Screening films that contain zirconium for their density of states near the Fermi level

This section describes a search among 13 films that contain zirconium for a density of states near the Fermi level of 0.35 states/eV per atom, allowing 0.04 states/eV per atom. Candidates are calculated one at a time with PBEsol in the unnamed plane-wave code. The table below lists the mean nearest-neighbour distance of each candidate, as known from earlier calculations.

| candidate | crystal structure | film | mean nearest-neighbour distance (Å) |
|---|---|---|---|
| Zr2HfN3(010) | C2/m | 14.4 Å | 2.2026 |
| ZrWC2(11-20) | P-6m2 | 7.6 Å | 2.1094 |
| Zr3Hf2N5(100) | C2/m | 9.3 Å | 2.1342 |
| ThZr2Cd6(11-20) | – | 8 Å, Zr at the surface | 2.9705 |
| Zr2Sb(100) | I4/mmm | 6.1 Å | 2.8798 |
| Zr3FeCo2B3C3(100) | – | 10 Å, Fe at the surface | 1.8192 |
| Zr2Ga(101) | I4/mcm | 6.3 Å | 2.7501 |
| Zr6GeBi2(10-10) | P-62m | 19.8 Å | 2.8295 |
| ZrHfN(100) | Cmmm | 7.5 Å | 2.1995 |
| ZrAg(001) | P4/nmm | 13.1 Å | 2.8631 |
| ZrS(10-10) | NiAs type | 11.6 Å | 2.5589 |
| ZrHfCo4Si4(010) | C2/m | 7.4 Å | 2.3146 |
| Zr2TiB6(10-11) | – | 13 Å, Ti at the surface | 2.0085 |

To guide the choice, we rely on earlier results for films that contain zirconium: in these, a larger mean nearest-neighbour distance is mostly found together with a higher density of states near the Fermi level. Our first calculation is for Zr6GeBi2(10-10), and the result is 0.69 states/eV per atom. Since the value is too high, we choose ZrS(10-10), which has a smaller mean nearest-neighbour distance of 2.5589 Å. The calculation yields 0.54 states/eV per atom. A linear estimate based on the last two points places the target at a mean nearest-neighbour distance of roughly 2.2161 Å. We therefore calculate Zr2HfN3(010), whose mean nearest-neighbour distance of 2.2026 Å is closest, and obtain 0.35 states/eV per atom. This crystal therefore meets the target of 0.35 states/eV per atom within the tolerance, and the search ends after three runs.